**Reaching a target lattice parameter c for Al12NiAgRh2 (I4/mmm) by adjusting the pressure**

We want the lattice parameter c of Al12NiAgRh2 (I4/mmm) to equal 29.709 Å, within 0.030 Å. The setting we vary is the pressure. Each run is a PBEsol calculation in the unnamed plane-wave code. Keep in mind that only a few settings are available. They are 0, 2, 4, 6 and 8 GPa.

At 8 GPa, the first calculation yields 29.449 Å. The current value is too low. Here the physics helps, since pressure usually shortens the lattice parameters. The next setting is therefore 4 GPa. It gives 29.722 Å. The result is close enough to the target of 29.709 Å. We can stop the search now.